We search for the strain along [001] under uniaxial stress that sets the volume per atom of AgPt3 (Cu3Au type) to 15.932 Å³ within 0.004 Å³. Each run uses PBE in CP2K. Calculations are available only at -4.5, -3, -1.5 and 0 %.

At -1.5 %, the first calculation yields 15.976 Å³.

The current result is too high. It is known that stretching a crystal usually gives it more volume. This points to -4.5 %, which yields 15.934 Å³.

With this result inside the tolerance, the search stops.